Searching crystals of space group R-3m for a target Young's modulus

Which of 12 crystals of space group R-3m has a Young's modulus of 80 GPa, within 10 GPa? We calculate the Young's modulus one candidate at a time with PET-OMat-S in UPET 0.3.1.

From earlier calculations we already know the volume per atom of each candidate:

| candidate | volume per atom (Å³) |
|---|---|
| TiW4 | 16.08 |
| MgAl3Si8 | 18.13 |
| Cs2ZrFe3F12 | 18.46 |
| AuIrS2 | 19.64 |
| ScVC2 | 10.55 |
| ScTaC2 | 11.78 |
| CoRu4 | 13.31 |
| LuTlSe2 | 28.46 |
| MgCoO2 | 9.68 |
| PtSn3Se8 | 27.19 |
| Ni2PtSi4 | 13.89 |
| Ta5W2C7 | 11.02 |

Earlier results give us a hint for crystals of space group R-3m. Those whose volume per atom is larger mostly have a Young's modulus that is lower, so we pick candidates with that in mind.

1. The first candidate is Cs2ZrFe3F12, with a Young's modulus of 41 GPa.
2. We need to go up, so we try a smaller volume per atom: TiW4 at 16.08 Å³, which gives 237 GPa.
3. Drawing a straight line through the two latest results suggests a volume per atom of about 17.99 Å³. The closest remaining candidate is MgAl3Si8 (18.13 Å³), which gives 76 GPa.

That meets the target of 80 GPa, and this crystal is the one we were after.